## The pressure required for a target band gap of K2GaBO4 (F-43m)

At which pressure does the band gap of K2GaBO4 (F-43m) reach 3.30 eV, within 0.01 eV? LDA calculations in GPAW answer this. Calculations are available only at the following settings: 0, 2.5, 5 and 7.5 GPa.

At 0 GPa, the first run yields 3.19 eV. Since the first run sat at the edge of the available settings and fell short, the next run uses 2.5 GPa from the remaining side. The result is 3.30 eV. With this value inside the tolerance, the search is complete after two runs.